**Matching a target ionisation energy within films that contain calcium**

Which of these 14 films that contain calcium reaches an ionisation energy of 6.8 eV (within 0.2 eV)? We check one candidate after another with PBEsol calculations in the unnamed plane-wave code. For each candidate, the mean nearest-neighbour distance is already known from earlier calculations:

| candidate | crystal structure | film | mean nearest-neighbour distance (Å) |
|---|---|---|---|
| Ba6Sr5Ca4S15(100) | – | 11 Å, Ca at the surface | 2.898 |
| Ca4Bi2O(100) | I4/mmm | 4.7 Å | 2.635 |
| CaCu2S2(11-20) | P-3m1 | 11.5 Å | 2.368 |
| SrCaSb(100) | I4/mmm | 4.8 Å | 3.181 |
| Ca2Ge3O8(110) | C2/m | 15.4 Å | 1.902 |
| Ca2VN3(001) | C2/c | 11.5 Å | 1.965 |
| Ca2PN3(001) | Cmce | 5.6 Å | 1.854 |
| CaLi2SiO4(100) | I-42m | 10.0 Å | 1.791 |
| Ca4As2O(100) | I4/mmm | 9.0 Å | 2.548 |
| CaAgSb(010) | Pnma | 9.1 Å | 2.840 |
| Ca2PtO4(100) | Pbam | 11.4 Å | 2.086 |
| SrCaCu2P2(11-20) | P-3m1 | 6.0 Å | 2.465 |
| SrCa2F6(10-10) | P-3m1 | 13.6 Å | 2.285 |
| CsCaBr3(10-10) | P6_3/mmc | 13.4 Å | 3.020 |

Earlier results for films that contain calcium show that those with a larger mean nearest-neighbour distance mostly have a lower ionisation energy. We use that to pick the next candidate.

First up is CaAgSb(010), with an ionisation energy of 3.7 eV. To bring the value up, we choose a crystal with a smaller mean nearest-neighbour distance, namely Ca2Ge3O8(110) (1.902 Å). The result is 6.7 eV. This crystal meets the target of 6.8 eV within the tolerance, and the search ends.